### A prescribed volume per atom for Li3VO4 (Pmn2_1) and the pressure required to reach it

It is asked at which pressure the volume per atom of Li3VO4 (Pmn2_1) reaches 9.2 Å³, within 0.2 Å³. The question is answered by calculations with PET-MAD-S 1.6 in UPET. The settings open to calculation are restricted to 0, 3, 6 and 12 GPa.

A first calculation is made at 0 GPa, giving 10.5 Å³. Because the current result is too high and pressure lowers the volume per atom, the search proceeds to 3 GPa. The value found there is 10.1 Å³. From a straight line through the two most recent results, the target is expected at about 9.7 GPa. At 12 GPa, the closest setting available, 8.9 Å³ is obtained. With the target enclosed by the runs at 3 GPa and 12 GPa, the intermediate setting 6 GPa is chosen next. It gives 9.7 Å³. The search ends without a setting that satisfies the tolerance. The target of 9.2 Å³ is enclosed by the results for 6 GPa and 12 GPa, two neighbouring settings, and the smaller deviation is found at 12 GPa, where the value is 8.9 Å³. Linear interpolation places the target at about 9.8 GPa.

For reference, the runs are summarised below in the sequence in which they were made.

<table>
<tr><th>pressure (GPa)</th><th>volume per atom (Å³)</th></tr>
<tr><td>0</td><td>10.5</td></tr>
<tr><td>3</td><td>10.1</td></tr>
<tr><td>12</td><td>8.9</td></tr>
<tr><td>6</td><td>9.7</td></tr>
</table>